Adjustment of biaxial strain in the (001) plane to reach a target volume per atom in Hf2TiS6 (C2/m)

Calculations with r2SCAN+D3(BJ) in VASP are used to find the biaxial strain in the (001) plane at which the volume per atom of Hf2TiS6 (C2/m) comes to 21.8 Å³, to within 0.1 Å³. Calculations are available only at -2, -1, 0, +1 and +2 %.

The first run, at 0 %, gives 21.1 Å³. The value obtained so far is too low. Since stretching a crystal usually gives it more volume, the next setting is +1 %, which gives 21.5 Å³. A linear estimate from the last two runs places the target at about +1.8 %. The run is made at +2 %, the nearest available setting, and gives 21.8 Å³. This satisfies the tolerance. The search therefore ends, having required three runs in total.